Which biaxial strain in the (11-20) plane gives ZnSnN2 (R3m) a mean nearest-neighbour distance of 2.0763 Å, within 0.0006 Å? Runs with SevenNet-0 in SevenNet settle the question. Calculations are available only at the following settings: 0, +0.75, +1.5 and +2.25 %.

The first run, at 0 %, gives 2.0655 Å. The result is too low, and because stretching a crystal usually moves its atoms apart, the next setting is +0.75 %. It yields 2.0702 Å.

A straight line through the two latest runs gives about +1.72 %. Rounded to the nearest setting, +1.5 %, the run yields 2.0735 Å. Drawing a straight line through the last two results puts the target near +2.14 %. At +2.25 %, the nearest setting, the value is 2.0767 Å. The value falls inside the tolerance around the target, 2.0763 Å, and the search ends.

The runs described above are listed below in the order in which they were made.

<table>
<tr><th>strain (%)</th><th>mean nearest-neighbour distance (Å)</th></tr>
<tr><td>0</td><td>2.0655</td></tr>
<tr><td>0.75</td><td>2.0702</td></tr>
<tr><td>1.5</td><td>2.0735</td></tr>
<tr><td>2.25</td><td>2.0767</td></tr>
</table>